Calculations with PBE+D3(BJ) in VASP 6.6.1 are made for one candidate at a time, to find which of 9 crystals of space group P6_3/mmc has a density of 7.0 g/cm³ within 0.2 g/cm³.

Each candidate is listed below with its mean atomic mass, known in advance.

| candidate | mean atomic mass (u) |
|---|---|
| Mg2SbS2 | 47 |
| GaS | 51 |
| AuHg3 | 200 |
| NbO2 | 42 |
| BiSe2 | 122 |
| MoSe2 | 85 |
| RuSe2 | 86 |
| Al | 27 |
| CuSe | 71 |

It is known from earlier results for crystals of space group P6_3/mmc that the density is mostly higher when the mean atomic mass is higher. The search is directed accordingly. For Al, taken first, the density is found to be 2.8 g/cm³. The result falls short of the target, and a candidate with a higher mean atomic mass is therefore chosen, namely RuSe2 (86 u). It yields 7.3 g/cm³. Linear estimation from the last two results gives a mean atomic mass of about 82 u. The nearest remaining candidate, MoSe2 (85 u), is calculated and gives 7.1 g/cm³. This crystal is therefore the one sought, and the search is ended.